Adjusting the shear strain between [1-100] and [11-20] to set the band gap of MgI2 (CdI2 type)

The question was at which shear strain between [1-100] and [11-20] the band gap of MgI2 (CdI2 type) would reach 3.885 eV, within 0.007 eV. Calculations with rSCAN in VASP 6.6.1 were used to answer it. Relaxation of the crystal structures had been carried out earlier, with PBE+D3(BJ). No settings other than 0, +1.12, +2.25 and +3.38 % could be used for the runs.

At 0 %, the first calculation yielded 4.025 eV.

The first run used the extreme setting at one end of the available range, and its value was already too high. Only settings on one side of it could therefore bring the value down, and the next run used +2.25 %, which gave 3.946 eV.

The last two runs, joined by a straight line, pointed to about +4.0 %. The next run was therefore made at +3.38 %, the nearest setting available, and gave 3.889 eV.

This result met the target of 3.885 eV within the tolerance, which ended the search after three runs.